# Search over biaxial strain in the (0001) plane for a chosen volume per atom in SiGe5N8 (R-3m)

The volume per atom of SiGe5N8 (R-3m) is to be brought to 9.848 Å³, within 0.030 Å³, by adjusting the biaxial strain in the (0001) plane. Each setting is calculated with PBEsol using Quantum ESPRESSO. Calculations are available only at the following settings: 0, +1, +2 and +3 %.

A first calculation at +2 % gives 10.003 Å³. It is known that stretching a crystal usually gives it more volume. With the current value too high, the next run therefore uses +1 % and returns 9.835 Å³. That is close enough to 9.848 Å³, and no further runs are made. In total two runs were needed.